The task was to identify which of 10 films that contain selenium has a minimum direct gap of 1.18 eV within 0.04 eV. The minimum direct gap was computed successively for individual candidates with PBEsol in the unnamed plane-wave code. Earlier calculations provide the mean nearest-neighbour distance for all candidates, as summarised below.

| candidate | crystal structure | film | mean nearest-neighbour distance (Å) |
|---|---|---|---|
| Mg2ZnCdSe4(100) | I-42m | 14.8 Å | 2.4574 |
| Zn3Hg2Se5(100) | Imm2 | 8.2 Å | 2.4392 |
| ZnHgTeSe(11-20) | R3m | 6.5 Å | 2.4979 |
| SnSeS(110) | Imma | 13.3 Å | 2.5768 |
| ZnCdSeS(11-20) | R3m | 12.0 Å | 2.3908 |
| PbSe(110) | rock salt | 8.7 Å | 2.8544 |
| AgSbSe(010) | Pnma | 6.4 Å | 2.5383 |
| Bi2SeO6(110) | Ccce | 8.0 Å | 1.8961 |
| Sn2Pb3Te4Se(100) | I4mm | 8.9 Å | 2.9639 |
| ZnInAsSe(11-20) | R3m | 8.3 Å | 2.4682 |

For films that contain selenium, earlier results indicate that the minimum direct gap is mostly smaller where the mean nearest-neighbour distance is larger. The search made use of this relation.

We began with SnSeS(110), for which the minimum direct gap is 0.43 eV. With the value below the target, the search moved to ZnCdSeS(11-20), a crystal with a smaller mean nearest-neighbour distance (2.3908 Å), which gives 1.43 eV. Fitting a straight line to the last two points, the target corresponds to a mean nearest-neighbour distance near 2.4373 Å. Zn3Hg2Se5(100), at 2.4392 Å, is the nearest candidate left and yields 1.19 eV. This agrees with the target of 1.18 eV within the tolerance, so this crystal is the one sought, identified after three runs.